Calculations with LDA in SIESTA are used to find, among 11 crystals that contain silver, a crystal whose mean nearest-neighbour distance equals 2.40 Å to within 0.01 Å. Only one candidate is calculated at a time.

Known values of the mean atomic mass are collected for every candidate in the table below.

```
candidate            mean atomic mass (u)
InAgS2 (P3m1)                       71.70
AlCd2AgS4 (I-42m)                   60.99
Ag2HgSiTe4 (I-42m)                 119.35
Cr2Ag6BrClO8 (P4mm)                 55.25
Ag2PbAsP (P4mm)                    105.77
Ag3Sb (Pmm2)                       111.34
TaAgS3 (Amm2)                       77.00
Al2CoAg (P4/mmm)                    55.19
TiAg4Se2S2 (Fmm2)                   77.93
AgPt2IrMo4 (Pmm2)                  134.26
InAgS2 (I-42d)                      71.70
```

The choice of the next candidate was guided by earlier results for crystals that contain silver, according to which the mean nearest-neighbour distance mostly rises with the mean atomic mass.

The calculation for Cr2Ag6BrClO8, chosen as the first candidate, gives 2.00 Å.

As the value falls short of the target, a candidate with a higher mean atomic mass is chosen, namely Ag2PbAsP (105.77 u), which yields 2.69 Å.

From a linear estimate, a mean atomic mass of about 84.54 u is expected to give the target. The calculation is therefore performed for TiAg4Se2S2 (77.93 u), the closest remaining candidate, giving 2.40 Å.

This crystal is thus the one sought, and no further candidates were calculated. In total, three runs were made.